### Selecting among crystals of four elements by band gap

The aim here is to find which of 9 crystals of four elements has a band gap of 2.867 eV within 0.100 eV, calculating the band gap with PBEsol in Quantum ESPRESSO 7.5 for one candidate at a time. For each candidate, the formation energy is already known from previous calculations and is shown below.

```
candidate   structure  formation energy (eV/atom)
CdCu2SiSe4        I-4                     −0.3422
GaCuW2O8           P2                     −1.8807
Ti4MnFeO8       F-43m                     −2.4943
SrHf2PbO6        Amm2                     −3.0560
ScGaIn6O12         R3                     −1.8802
Sr2VFeO6       P4/mmm                     −2.5292
TiNbAlC         P-3m1                     −0.6832
Li4ZrTiO6          C2                     −2.7683
CsHgAs3O6          R3                     −1.1222
```

Among crystals of four elements, a higher formation energy has mostly gone along with a smaller band gap in earlier results, which served as a guide in this search.

The first candidate is Ti4MnFeO8, whose band gap comes out as 0.000 eV.

The value is too low, which points to a crystal with a lower formation energy, and Li4ZrTiO6, whose formation energy is −2.7683 eV/atom, yields 2.983 eV.

A linear estimate from the two latest results places the target near a formation energy of −2.7576 eV/atom, so Sr2VFeO6, whose formation energy of −2.5292 eV/atom is the closest among those remaining, is next. It gives 0.000 eV.

Taken together, the results so far and the rule guiding the search place the sought crystal at a formation energy between −2.7683 eV/atom and −2.5292 eV/atom. None of the untried candidates falls in that interval, so the search ends here without a match. The nearest result was that of Li4ZrTiO6, at 2.983 eV.